# The surface energy of films that contain tungsten: a search for a given value

To identify which of 12 films that contain tungsten reaches a surface energy of 1.78 J/m² within 0.10 J/m², the surface energy is calculated candidate by candidate with LDA as implemented in GPAW 26.7.0. Values of the mean nearest-neighbour distance are available from earlier calculations for all candidates and are collected in the table below.

```
candidate	crystal structure	film	mean nearest-neighbour distance (Å)
TiWC2(10-10)	R-3m	4.4 Å	1.975
HfWO4(001)	P2_1/c	5.1 Å	1.912
CuW(001)	Cmme	8.0 Å	2.480
TaNbWC3(110)	I4mm	4.4 Å	2.093
WMo2(010)	Cmmm	13.2 Å	2.643
WSi2(110)	I4/mmm	6.8 Å	2.513
WMo(100)	Cmmm	6.3 Å	2.571
WN(11-20)	WC type	7.1 Å	2.101
TaNbW2O8(010)	Cmmm	3.5 Å	1.940
WMoC2S2(010)	Cm	3.7 Å	1.872
TiWSi4(110)	F222	8.0 Å	2.464
WSiGe(001)	Cmcm	11.5 Å	2.543
```

The choice of candidates was guided by earlier results for films that contain tungsten, according to which those with a larger mean nearest-neighbour distance mostly show a higher surface energy.

The first crystal examined is WN(11-20), and its surface energy is 2.30 J/m².

The result lies above the target. Accordingly, TiWC2(10-10), whose mean nearest-neighbour distance of 1.975 Å is smaller, is calculated next and gives 4.05 J/m².

The value for TiWC2(10-10) does not follow the rule of thumb and lies further from the target. Other factors besides the mean nearest-neighbour distance must therefore play a role, and the search goes on. To lower the result, a crystal with a smaller mean nearest-neighbour distance is selected: WMoC2S2(010) (1.872 Å). Its calculation yields −0.09 J/m².

Linear estimation based on the previous two results points to a mean nearest-neighbour distance of about 1.919 Å. Accordingly, HfWO4(001), with 1.912 Å, is calculated next, giving 1.23 J/m².

The value is too low, and TaNbW2O8(010), having a larger mean nearest-neighbour distance of 1.940 Å, is therefore examined. It gives 1.69 J/m².

This crystal meets the target within the tolerance and is thus the one being looked for.